Using PBEsol in VASP, we searched for the share of Y replaced by Bi at which the density of YCuO2 (R-3m) equalled 6.0 g/cm³ within 0.1 g/cm³. Calculations were limited to the settings 0, 33.3, 66.7 and 100 %.

A first run was made at 66.7 %. It gave 6.7 g/cm³.

Too high, but one run alone did not reveal which way to move. A run at 100 % followed and gave 7.4 g/cm³.

From the last two runs, a linear estimate put the target at about 33 %. The nearest setting we could use was 33.3 %. It gave 6.0 g/cm³.

The value was within the tolerance of the target, which ended the search.